Below, 10 films that contain sulfur are examined one at a time until one has an ionisation energy within 0.080 eV of 6.055 eV. Each ionisation energy is calculated with LDA in VASP 6.6.1. The atomic positions and cell shapes were taken from a prior relaxation with PBEsol. Earlier calculations give the band gap for every candidate, as shown in the following table.

| candidate | crystal structure | film | band gap (eV) |
|---|---|---|---|
| SnS(010) | Pnma | 4.0 Å | 1.14 |
| LiGaS2(100) | Pna2_1 | 9.8 Å | 2.37 |
| SrCu2S2(101) | I4/mmm | 10.7 Å | 0.63 |
| GeSnTeS(11-20) | R3m | 8.2 Å | 0.64 |
| Zn3SeS2(100) | Imm2 | 7.7 Å | 2.18 |
| SiS2(110) | I-42d | 13.6 Å | 2.35 |
| PtSnS4(110) | Imma | 10.2 Å | 0.56 |
| Ir2SbAsS2(001) | P2_1 | 17.7 Å | 0.38 |
| Si3SO5(110) | – | 11 Å, S at the surface | 2.84 |
| PbSnS2(10-10) | R-3m | 4.8 Å | 0.86 |

For films that contain sulfur, earlier results suggest that a larger band gap usually comes with a higher ionisation energy, and the search follows this. The search begins with SrCu2S2(101), and the result is 4.720 eV. Too low. Moving to a larger band gap, the search takes Zn3SeS2(100), at 2.18 eV, which returns 6.120 eV. The search therefore ends with this crystal.